# Finding the pressure at which ZrHfSe4 (I-4m2) reaches a target lattice parameter a

We sought the pressure at which the lattice parameter a of ZrHfSe4 (I-4m2) reaches 5.2237 Å, within 0.0030 Å, using PBEsol calculations in GPAW 26.7.0. Within this study, runs can be made at 0, 1.5, 3 and 4.5 GPa and at no other setting.

Starting from 0 GPa, we obtain 5.2727 Å. At this stage the result was too high. It is known that pressure usually shortens the lattice parameters, so 1.5 GPa was chosen next, giving 5.2473 Å. Linear estimation from the last two results places the target near 2.9 GPa, so we ran 3 GPa, which yields 5.2246 Å. This lies within the tolerance, and the search for 5.2237 Å ended after three runs.

In the following table, the runs are collected in the order in which they were carried out.

```
pressure (GPa)   a (Å)
0               5.2727
1.5             5.2473
3               5.2246
```